# The density of CdSe (wurtzite) as a function of pressure

The aim is to find the pressure that brings the density of CdSe (wurtzite) to 5.437 g/cm³, within 0.010 g/cm³. Each run is a PBE calculation in CP2K 2026.2. For reference, the available settings are 0, 0.5, 1 and 1.5 GPa, and no others.

Starting at 0 GPa, the calculation gives 5.291 g/cm³. The current value is too low. From physics, pressure raises the density, so the search steps to 1 GPa. This gives 5.402 g/cm³.

The last two points define a straight line that meets the target at about 1.32 GPa. At 1.5 GPa, the closest available setting, the value is 5.456 g/cm³. No setting meets the target of 5.437 g/cm³. The neighbouring settings 1 GPa and 1.5 GPa give results on either side of it, and both fall outside the tolerance. Of these, 1.5 GPa comes closest at 5.456 g/cm³. Interpolating linearly, the target would be reached at about 1.32 GPa.